We are looking for a crystal among 11 crystals of space group P6_3/mmc with a density of 8.997 g/cm³, give or take 0.100 g/cm³. Each candidate is calculated in turn with PBEsol in GPAW.

The mean atomic mass is already known for every candidate, as listed below.

| candidate | mean atomic mass (u) |
|---|---|
| ZrMoN2 | 53.8 |
| InSn2N | 91.6 |
| TaAl2C2 | 51.8 |
| LaCrGe3 | 81.8 |
| AgSiB | 48.9 |
| Ga3Au | 101.5 |
| VBe2 | 23.0 |
| CoCuSn | 80.4 |
| Nb2GaCo3 | 72.1 |
| AgGeB | 63.8 |
| MgAlAu2 | 111.3 |

To choose among the candidates, we lean on earlier results for crystals of space group P6_3/mmc. In those, a higher mean atomic mass mostly came with a higher density.

The first candidate is TaAl2C2, and its density comes out as 7.035 g/cm³.

Too low, so the next candidate should have a higher mean atomic mass. We take LaCrGe3 (81.8 u) and get 7.375 g/cm³.

That is too low, so we pick a crystal with a higher mean atomic mass next: MgAlAu2, whose mean atomic mass is 111.3 u. It gives 10.394 g/cm³.

From the last two results, a straight line suggests a mean atomic mass of about 97.6 u. Among the remaining crystals, Ga3Au with 101.5 u is closest. It gives 9.390 g/cm³.

A linear estimate based on the last two results lands at a mean atomic mass of about 97.7 u. The nearest remaining candidate, InSn2N (91.6 u), gives 7.568 g/cm³.

The search ends here. From the numbers so far and the rule guiding the search, the crystal we want needs a mean atomic mass somewhere between 91.6 u and 101.5 u. None of the candidates still untested falls in that range, so we are stopping. The best we saw was Ga3Au, with 9.390 g/cm³.